This search asks which biaxial strain in the (010) plane gives TaAu3Te2S2 (Cmm2) a volume per atom of 27.76 Å³, within 0.05 Å³. The calculations are done with r2SCAN in the unnamed plane-wave code. Runs can be done at -2.4, -1.6, -0.8 and 0 %, but not at any setting in between or beyond.

A first calculation at -2.4 % yields 27.46 Å³.

Physics helps here: stretching a crystal usually gives it more volume. As the current value is too low, we move to -1.6 %. The result is 27.76 Å³. That is close enough to the target of 27.76 Å³, so the search ends after two runs.